Among 11 crystals that contain iridium, a crystal with a maximum zone-centre phonon frequency without LO shift of 483 cm⁻¹ ± 10 cm⁻¹ is sought. Candidates are calculated one after another using CP2K at the rev-vdW-DF2 level. The table below lists the mean nearest-neighbour distance of the candidates, as determined in earlier calculations.

```
candidate           mean nearest-neighbour distance (Å)
GaIr3 (Cu3Au type)                                2.733
LaIrP (I4_1md)                                    2.638
IrS2 (rutile)                                     2.328
IrSe2 (rutile)                                    2.470
AlIr (CsCl type)                                  2.606
Li2ZnIr (F-43m)                                   2.589
InIr3 (Cu3Au type)                                2.810
IrSe2 (CdI2 type)                                 2.507
Ir3Pb (Cu3Au type)                                2.865
IrO2 (rutile)                                     1.963
AlIr3 (Cu3Au type)                                2.719
```

The choice of candidates is guided by earlier results for crystals that contain iridium, in which a larger mean nearest-neighbour distance mostly goes with a lower maximum zone-centre phonon frequency without LO shift. InIr3 was calculated first and yielded 202 cm⁻¹. As the last result is too low, IrS2, with a smaller mean nearest-neighbour distance (2.328 Å), was calculated next and gave 477 cm⁻¹. The target of 483 cm⁻¹ is thereby met within the tolerance, and this crystal is identified as the one sought.